We search 8 films that contain manganese for a maximum atomic spin moment of 4.076 μB, with a tolerance of 0.030 μB, calculating one candidate at a time with WC in SIESTA 5.4.2. The crystal structures had been relaxed with PBE before these calculations were carried out. For each candidate the density of states near the Fermi level is known from earlier work, and the values are shown below.

| candidate | crystal structure | film | DOS within 0.2 eV of the Fermi level (states/eV per atom) |
|---|---|---|---|
| MnNi2Sn(110) | Heusler | 8.6 Å | 0.6 |
| MnGeSn(100) | P4/nmm | 4.3 Å | 0.6 |
| Mn2Fe3B5(010) | – | 7 Å, Mn at the surface | 0.7 |
| MnFe2CoNi2(001) | P2/m | 18.3 Å | 0.7 |
| Mn2BiSb(11-20) | P-6m2 | 6.3 Å | 0.5 |
| MnCoP(010) | Pnma | 6.9 Å | 0.7 |
| VMnO4(100) | Pmn2_1 | 7.2 Å | 0.2 |
| MnAlNiPd(110) | P4mm | 8.3 Å | 0.5 |

Previous work on films that contain manganese shows that a higher density of states near the Fermi level mostly comes with a smaller maximum atomic spin moment, which gives us a sensible order in which to try the candidates. Our first candidate, MnGeSn(100), gives 3.785 μB. Since the value is too low, we try Mn2BiSb(11-20), whose density of states near the Fermi level is lower at 0.5 states/eV per atom. The result is 4.057 μB. Mn2BiSb(11-20) gives 4.057 μB, which meets the target of 4.076 μB. That completes the search after two runs.